## Finding the biaxial strain in the (001) plane that gives Al3GaIn2N6 (Cm) a target density

This search looks for the biaxial strain in the (001) plane at which Al3GaIn2N6 (Cm) reaches a density of 5.347 g/cm³, within 0.009 g/cm³. I ran the calculations with PBEsol in VASP. Calculations can be carried out at -1.5, -0.75, 0, +0.75 and +1.5 % and at no other setting.

At 0 %, the first result was 5.299 g/cm³. The last value was too low. Because stretching a crystal usually lowers its density, I chose −0.75 % for the next run, and it gave 5.346 g/cm³. The result lies within the tolerance of the target, so no further runs are needed.